### Step by step: screening crystals of four elements for their minimum direct gap

We want to find, among 11 crystals of four elements, a crystal with a minimum direct gap of 1.42 eV, allowing 0.10 eV either way. The minimum direct gap is calculated for one candidate after another with r2SCAN+rVV10 in VASP 6.6.1.

Here is the mean atomic mass of each candidate, known before the search begins.

<table>
<tr><th>candidate</th><th>structure</th><th>mean atomic mass (u)</th></tr>
<tr><td>HfTa2GeO8</td><td>Pmm2</td><td>62</td></tr>
<tr><td>GeSb2Te3S</td><td>R3m</td><td>104</td></tr>
<tr><td>Sb2As4Te8S</td><td>C2/m</td><td>106</td></tr>
<tr><td>BaAlSiH</td><td>P3m1</td><td>48</td></tr>
<tr><td>InBSbP</td><td>R3m</td><td>70</td></tr>
<tr><td>Mo4TeSe3S4</td><td>Pm</td><td>73</td></tr>
<tr><td>BaAl2B2O7</td><td>R32</td><td>27</td></tr>
<tr><td>HfSi2GeO8</td><td>Pmm2</td><td>36</td></tr>
<tr><td>Ga3In3WO12</td><td>R3</td><td>49</td></tr>
<tr><td>Sc6Sn3Te11Se</td><td>Cm</td><td>100</td></tr>
<tr><td>WMo2Te4Se2</td><td>P3m1</td><td>116</td></tr>
</table>

For crystals of four elements, earlier results suggest that a higher mean atomic mass usually goes with a smaller minimum direct gap. This helps us decide which candidate to try. We start with BaAl2B2O7. The calculation gives 5.16 eV. We are above the target, so we go to Sc6Sn3Te11Se, whose mean atomic mass of 100 u is higher. This gives 0.81 eV. Too low. The next candidate should have a lower mean atomic mass, so we take InBSbP, at 70 u, and get 0.83 eV. The result is below the target. Following the rule of thumb, we move to a lower mean atomic mass and choose HfTa2GeO8 (62 u), which gives 1.48 eV. The search ends with HfTa2GeO8, at 1.48 eV. That meets the target, and it needed four runs.